This section searches for the thickness of a film with (11-20) faces that gives ZnCd3Te2Se2 (P3m1) a mean nearest-neighbour distance of 2.6255 Å, within 0.0009 Å, using PBE in the unnamed code. The workflow can run calculations only at 4.4, 6.7, 8.9 and 11.1 Å.

At 4.4 Å, the first calculation gives 2.5981 Å.

Since the first run already sat at one end of the range and fell short, the search can only continue in one direction. The next run uses 6.7 Å and returns 2.6261 Å.

Since this is close enough to 2.6255 Å, within the tolerance, no further runs are needed. The search took two runs in total.